The task was to identify, among 12 sheets that contain selenium, a crystal with an interlayer binding energy of 0.1600 J/m² ± 0.0070 J/m². I calculated candidates one by one using rev-vdW-DF2 in Quantum ESPRESSO 7.5. I start from the layer spacing of the candidates, which earlier calculations have already determined. The values are listed below.

| candidate | form | layer spacing (Å) |
|---|---|---|
| WSe2 | turned 180°, Se over Se | 7.171 |
| PbSe | turned 180°, Pb over Pb | 4.432 |
| GaSe | parallel, Se over Se | 8.687 |
| MoSe2 | parallel, Se over Se | 7.168 |
| GaInSe2 | turned 180°, Se over Se | 8.946 |
| MoTeSe | turned 180°, Te over Mo | 6.807 |
| MoSeS | turned 180°, S over a hollow | 6.421 |
| In2SeS | turned 180°, S over Se | 9.047 |
| GeSe | parallel, Ge over Ge | 4.618 |
| HfSeS | parallel, Se over Hf | 6.191 |
| HgGeSe2 | parallel, Se over Se | 8.374 |
| SnSeS | parallel, Se over Sn | 6.196 |

Earlier results for sheets that contain selenium link the two properties: a larger layer spacing mostly means a lower interlayer binding energy. I pick the candidate accordingly.

I started with MoTeSe and obtained 0.3507 J/m². The result is above the target. Next came In2SeS, with a larger layer spacing of 9.047 Å, which gave 0.1523 J/m². The two latest results, joined by a straight line, point to a layer spacing of roughly 8.960 Å. I chose GaInSe2, whose layer spacing of 8.946 Å is closest, and got 0.1584 J/m². With this result inside the tolerance, I have found the crystal, after three runs.